At which pressure does the band gap of Cs2Pb2I3Cl3 (Pmm2) come to 1.72 eV within 0.01 eV? This was determined from a series of PBE calculations performed with GPAW. Runs are available at 0, 0.5, 1 and 1.5 GPa and at no other settings.

Starting at 0 GPa, we obtain 1.86 eV. Since the first run was made at an extreme setting and the value obtained was too high, the remaining settings all lie on one side. Of these, 1 GPa is the next, and it gives 1.76 eV. The last two values, joined by a straight line, point to about 1.40 GPa. Since 1.5 GPa is the closest available setting, it was used next and gives 1.72 eV. This meets the target within the tolerance, and the search is therefore complete.